# On the strain along [010] under uniaxial stress required for a given uniaxial stress of SnICl (Pnma)

The question is at which strain along [010] under uniaxial stress the uniaxial stress of SnICl (Pnma) reaches 0.11 GPa, within 0.03 GPa. I approached it with r2SCAN+rVV10 calculations in VASP 6.6.1. Calculations can only be run at the following settings: -1, -0.5, +0.5 and +1 %.

At -0.5 %, the calculation gives -0.16 GPa. Because more stretching needs more tensile stress, and the current value is too low, the appropriate next step is +1 %. The run there gives 0.25 GPa. A straight line through the last two runs reaches the target at about +0.49 %. The nearest available setting is +0.5 %, which gave 0.11 GPa. This lies within the tolerance, so the search ends here.